### Finding the share of Se replaced by S that gives Ga2TeSe2 (I4_1md) the wanted density

For Ga2TeSe2 (I4_1md), we search for the share of Se replaced by S that gives a density of 5.000 g/cm³ within 0.030 g/cm³, calculating each setting with PBEsol in the unnamed code. Keep in mind that calculations are available only at 0, 25, 50, 75 and 100 %, so the answer has to be one of these settings.

We start at 25 % and obtain 4.864 g/cm³. The value is below the target. With only one point we cannot yet tell the direction, so we try 50 %, which gives 4.712 g/cm³. From the last two runs, a linear estimate gives roughly 3 %. The closest available choice is 0 %, where we find 5.005 g/cm³. That is within the tolerance, which ends the search after three runs.